For Ta2O5 (Pmm2), the biaxial strain in the (001) plane is varied until the mean nearest-neighbour distance is 1.9344 Å within 0.0010 Å. Each run is a PBEsol calculation in VASP 6.6.1. Possible settings: 0, +1.2, +2.4 and +3.6 % only.

At +1.2 % the result is 1.9465 Å.

Stretching a crystal usually moves its atoms apart. With the current value too high, that points to 0 %, which gives 1.9340 Å.

Target reached within the tolerance after two runs, so no further runs are needed.